The question here is which strain along the line at right angles to a shortest lattice vector under uniaxial stress gives NbSbC2 (single layer) an effective hole mass of 0.634 mₑ, within 0.004 mₑ. I calculated it with PBE+SOC in GPAW. Structure relaxation was done earlier with PBEsol, and I kept those structures here. Runs are possible at -2.4, -1.2, 0, +1.2 and +2.4 % and at no other settings.

At 0 % the result is 0.676 mₑ. The value is above the target. To see which direction lowers it, I ran +2.4 % next and got 0.685 mₑ.

This went the wrong way, and the next run is at -1.2 % instead, with 0.634 mₑ. This lies within the tolerance, which ends the search after three runs.